The aim is to find the biaxial strain in the (001) plane at which the volume per atom of GaRu (CsCl type) equals 13.46 Å³ to within 0.02 Å³. I use SCAN calculations carried out with VASP. The settings available to me were -1.5, -0.75, 0, +0.75 and +1.5 %, and I have no results in between.

I start at 0 % and obtain 13.27 Å³. At this point my result was too low. It is known that stretching a crystal usually gives it more volume, so the next setting I chose was +1.5 %, and it yielded 13.45 Å³. This matches the target of 13.46 Å³ within the tolerance, so I stopped the search after two runs.